Si2GeO6 (C222): locating the biaxial strain in the (001) plane that yields a chosen mean nearest-neighbour distance

The aim is to find the biaxial strain in the (001) plane that brings the mean nearest-neighbour distance of Si2GeO6 (C222) to 1.6427 Å, within a tolerance of 0.0004 Å. The calculations are carried out with PBE in VASP 6.6.1. It should be recorded that runs were possible at 0, +1, +2 and +3 % and at no other settings.

The series began at 0 %, with a result of 1.6375 Å. Given that stretching a crystal usually moves its atoms apart, a value that is too low indicates on which side the next setting should lie. Accordingly, +1 % was chosen and gave 1.6400 Å. The last two results, joined by a straight line, indicate roughly +2.1 %. At +2 %, the closest setting, the result was 1.6427 Å. The result agrees with the target of 1.6427 Å within the tolerance, so no further runs are needed. The search took three runs.

A complete record of the runs, arranged in the order in which they were performed, is given below.

| strain (%) | mean nearest-neighbour distance (Å) |
|---|---|
| 0 | 1.6375 |
| 1 | 1.6400 |
| 2 | 1.6427 |